Which of the crystals of four elements has the desired band gap?

The task is to find, among 10 crystals of four elements, a crystal with a band gap of 3.6 eV, give or take 0.2 eV. Calculations with HSE06@PBE, carried out in GPAW, are made for one candidate after another. It should be kept in mind that the geometries come from a prior relaxation with PBE. Below, the candidates are listed together with their mean atomic mass, which is already known.

```
candidate    structure  mean atomic mass (u)
LaMg2TaO6          R-3                 46.45
MgCdPb2O4           Pm                 76.89
SrHf2SnO6         Amm2                 65.93
Cs8BaPbBr12        R-3                107.58
Zr2HfGeO8           P1                 46.80
LaYGa2O6           R32                 46.33
Al3GaSb2As2       Fmm2                 68.00
AlInSbAs        Pmn2_1                 84.62
TaNbB2O8         I-4m2                 35.29
BaSn2PbO6        I-42m                 67.79
```

The choice of candidates is guided by what earlier results show for crystals of four elements, namely that those with a higher mean atomic mass mostly have a smaller band gap.

1. Taking BaSn2PbO6 first, we obtain 2.2 eV.
2. That result is too low, so a crystal with a lower mean atomic mass comes next: Zr2HfGeO8, whose mean atomic mass is 46.80 u. It gives 5.8 eV.
3. A linear estimate from the last two results places the target at a mean atomic mass of roughly 59.63 u. Among those left, SrHf2SnO6, with 65.93 u, is nearest, and its result is 4.5 eV.

The results gathered so far, read alongside the rule that steered the search, point to a mean atomic mass somewhere between 65.93 u and 67.79 u for the crystal we are looking for. None of the remaining candidates lies in that range, so the search stops here. Of all the crystals computed, SrHf2SnO6 came nearest, at 4.5 eV.